Among 10 crystals that contain arsenic, one with a minimum direct gap of 1.7 eV, within 0.1 eV, is sought. Calculations use HISS in the unnamed code, one candidate per run. Before these calculations, all structures had been relaxed with r2SCAN.

Known mean atomic mass for all candidates:

| candidate | structure | mean atomic mass (u) |
|---|---|---|
| In7As6P | R3m | 91.73 |
| AlGa3Sb2As2 | Cmm2 | 78.69 |
| AlIn2As3 | P3m1 | 80.23 |
| Al7As6P | R3m | 47.81 |
| AuSnAs | C2 | 130.20 |
| Ga7As6P | R3m | 69.18 |
| BeGeAs2 | I-42d | 57.87 |
| Ga4BSb2As3 | R3m | 75.80 |
| Al3InAs4 | Amm2 | 61.93 |
| In6AsN5 | P31m | 69.49 |

Within crystals that contain arsenic, earlier results link a higher mean atomic mass to a smaller minimum direct gap in most cases. The selection relies on this. First run: Ga7As6P, giving 1.9 eV. The last value is too high. Moving to a higher mean atomic mass, the next candidate is Ga4BSb2As3, with 75.80 u. It gives 0.7 eV. Joining the last two results by a straight line gives a mean atomic mass of roughly 70.28 u for the target. The closest candidate left is In6AsN5, with 69.49 u. It gives 0.9 eV. Search closed without a match. The results so far and the search rule place the wanted crystal at a mean atomic mass between 69.18 u and 69.49 u. None of the untried candidates falls in that interval. Closest result: Ga7As6P, at 1.9 eV.